**Which biaxial strain in the (0001) plane gives the wanted volume per atom for TaMoSiC (R3m)**

The volume per atom of TaMoSiC (R3m) should come to 13.361 Å³, within 0.020 Å³. I search over the biaxial strain in the (0001) plane, with PBEsol in VASP. Runs are possible at -0.8, 0, +0.8 and +1.6 % only.

I begin with +1.6 % and get 13.486 Å³. Current result: too high. Because stretching a crystal usually gives it more volume, the next setting is +0.8 %. It gives 13.408 Å³. A straight line through the last two runs reaches the target at about +0.32 %. The nearest setting available is 0 %, which gives 13.319 Å³. There is no setting to report. The target sits between the results for the adjacent settings 0 % and +0.8 %, and neither is close enough. Of the two, 0 % is closer (13.319 Å³). On a straight line between them, 13.361 Å³ corresponds to about +0.38 %.